Thickness of a film with (100) faces and the maximum atomic spin moment of FeCoB2 (Pmn2_1)

We seek the thickness of a film with (100) faces that brings the maximum atomic spin moment of FeCoB2 (Pmn2_1) to 1.915 μB, within 0.010 μB, using PBEsol calculations in GPAW. Runs can be made only at 4.5, 6, 7.5 and 9 Å.

At 9 Å, the first run gives 1.948 μB.

Since the first run already sat at an end of the range and came out too high, every remaining candidate lies on one side of it. Next: 6 Å. Result: 1.792 μB.

Target bracketed by 6 Å and 9 Å. Next: 7.5 Å, giving 1.913 μB.

That meets the target of 1.915 μB within the tolerance, so no further run is needed.